**Searching crystals of three elements for a target effective electron mass**

We look for an effective electron mass of 0.57 mₑ, within 0.02 mₑ, among 16 crystals of three elements. Each candidate is calculated in turn with PBEsol+D3 in SIESTA. These values rest on structures relaxed earlier with PBEsol.

The table below collects the band gap for every candidate, as found in earlier calculations.

| candidate | structure | band gap (eV) |
|---|---|---|
| MgZn4S5 | I-4 | 2.564 |
| LaGaO3 | cubic perovskite | 3.314 |
| Zn7Se6S | Imm2 | 1.528 |
| MgAg6Cl8 | Fm-3m | 1.217 |
| Si2CO6 | C222 | 5.928 |
| CaCdF4 | C2/m | 4.291 |
| GaAlN2 | P3m1 | 2.943 |
| Mg2SeS | R3m | 2.724 |
| AlIn2N3 | I-4m2 | 0.623 |
| Mg2TeS | R3m | 1.460 |
| ZnSiO3 | Imm2 | 2.650 |
| Cd7HgSe8 | Cm | 0.496 |
| SiGe5N8 | R-3m | 2.070 |
| BaCaO4 | P2_1/c | 2.701 |
| Al5As3P2 | R3m | 1.222 |
| LiPN2 | I-42d | 3.567 |

In previous results for crystals of three elements, the effective electron mass is mostly larger when the band gap is larger. That trend guides which candidate to try.

1. We start with MgAg6Cl8. Its effective electron mass comes out as 0.28 mₑ.
2. The result is too low. We move to a crystal with a larger band gap, LaGaO3 (3.314 eV), which gives 0.56 mₑ.

Since this lies within the tolerance, the search ends with this crystal.